Which of 12 crystals of space group R3m that contain oxygen has a band gap of 2.20 eV, within 0.10 eV? We calculate the band gap one candidate at a time with PBE in VASP.

The candidates and their formation energy, as found in earlier calculations, are these:

```
candidate   formation energy (eV/atom)
CaFe4CuO8                       -1.366
LiNbO3                          -2.540
Mg2Cd3O5                        -1.607
LuFeNiO4                        -1.887
SrSnO2                          -1.895
MgZn2Cu2O5                      -1.241
ScZnGaO4                        -2.327
MgScGaO4                        -2.694
ZrHf4C4O                        -1.339
RbLuSO                          -2.199
MgZn7O8                         -1.583
ScZn3GaO6                       -1.895
```

Earlier results for crystals of space group R3m that contain oxygen show that those with a higher formation energy mostly have a smaller band gap. We use this to guide the choice.

The calculation for MgScGaO4, our first candidate, gives a band gap of 3.10 eV. The last value is too high. A higher formation energy points to ScZnGaO4, at -2.327 eV/atom, which gives 2.26 eV. That matches the target within the tolerance. This crystal is the one we were looking for.